In this protocol the strain along [100] under uniaxial stress is varied until the mean nearest-neighbour distance of Cu3AuSn4 (P2/m), calculated with vdW-DF-cx in SIESTA 5.4.2, matches 2.62 Å within 0.01 Å. Only the settings -1.5, 0, +1.5 and +3 % are admissible in the runs, which means that the search proceeds over these values alone.

The first run, at +1.5 %, gives 2.66 Å. As the current result is too high and stretching a crystal usually moves its atoms apart, the search continues on the side this indicates, with -1.5 %. That run gives 2.62 Å. That is close enough to the target, so the search stops at this point, having taken two runs.